At which thickness of a film with (001) faces does the electron affinity of SrS (rock salt) reach 2.54 eV, within 0.01 eV? To answer this I ran calculations with LDA in GPAW 26.7.0. The calculations can only be carried out at 8.9, 11.8, 14.8 and 17.7 Å, so the answer is limited to these settings.

At 11.8 Å, the first calculation gave 2.50 eV. This value is too low. As one run does not show which way to go, I tried 8.9 Å next, which gave 2.41 eV. Since the last step led away from the target, I went to the other side, to 14.8 Å, obtaining 2.54 eV. With this result the target is met within the tolerance, after three runs.